The target was a birefringence of -0.0010 for BN (zinc blende), with a tolerance of 0.0030, and the setting to find was the biaxial strain in the (111) plane. All runs used PBEsol in Quantum ESPRESSO. The set of settings open to calculation was -2, -1, 0, +1 and +2 %, and nothing else.

The first run, at +1 %, gave -0.0160.

Too low, and one point was not enough to know the direction. A second run at 0 % gave 0.0000.

Since that was close enough to -0.0010, no further runs were needed.